The question addressed is which biaxial strain in the (001) plane brings the mean nearest-neighbour distance of C (diamond) to 1.5704 Å, within 0.0030 Å. Answers are obtained from non-SCC DFTB calculations carried out in DFTB+. Within this study, a crystal can be evaluated at -3, -1.5, 0, +1.5 and +3 % only.

Starting at 0 %, one obtains 1.5453 Å. So far the value is too low. It is known that stretching a crystal usually moves its atoms apart. The search therefore moves to +3 %, and the result is 1.5721 Å. The target of 1.5704 Å is thereby met within the tolerance, and the search stops here. Interpolated between the runs, the setting that gives exactly 1.5704 Å lies near +2.81 %.